The question is which biaxial strain in the (10-10) plane brings the density of Si3Ge (P3m1) to 3.30 g/cm³, within 0.01 g/cm³. Each run uses LDA in GPAW. Only the settings -2, -1, 0, +1 and +2 % are available for runs.

Run one: 0 %, with 3.21 g/cm³. The value so far is too low. Since stretching a crystal usually lowers its density, the next run uses -1 %, which gives 3.25 g/cm³. On a straight line through the last two points, the target lies at about -2.2 %. A run at the nearest setting, -2 %, gives 3.30 g/cm³. This is within tolerance of the target, 3.30 g/cm³, and the search ends after three runs.